Goal: among 13 crystals of space group P-6m2, a crystal with a transverse speed of sound of 3.0 km/s (within 0.1 km/s). Each candidate was run singly with PBEsol in the unnamed code. Earlier calculations had given the mean nearest-neighbour distance for every candidate. These values are listed below.

<table>
<tr><th>candidate</th><th>mean nearest-neighbour distance (Å)</th></tr>
<tr><td>NiAg3</td><td>2.69</td></tr>
<tr><td>WMo2C3</td><td>2.18</td></tr>
<tr><td>CrMoCN</td><td>2.06</td></tr>
<tr><td>Sr2NiCuAs2</td><td>2.65</td></tr>
<tr><td>TaMo3N4</td><td>2.16</td></tr>
<tr><td>Sr2Au2AsP</td><td>2.77</td></tr>
<tr><td>InAg2Au</td><td>2.87</td></tr>
<tr><td>Pt3Ru3W2</td><td>2.70</td></tr>
<tr><td>Nb5MoN6</td><td>2.18</td></tr>
<tr><td>HfNb2WN4</td><td>2.17</td></tr>
<tr><td>VW2N3</td><td>2.13</td></tr>
<tr><td>ZrNb2MoN4</td><td>2.18</td></tr>
<tr><td>CaLiGa</td><td>2.91</td></tr>
</table>

For crystals of space group P-6m2, earlier results showed mean nearest-neighbour distance and transverse speed of sound moving in opposite directions: where the mean nearest-neighbour distance was larger, the transverse speed of sound was mostly lower. The candidates were chosen accordingly.

1. Run 1 was on CaLiGa. The transverse speed of sound came to 2.2 km/s.
2. Since the value was too low, the next candidate needed a smaller mean nearest-neighbour distance. Pt3Ru3W2, at 2.70 Å, was run and gave 3.0 km/s.

That matched the target of 3.0 km/s within the tolerance, and the search among crystals stopped here.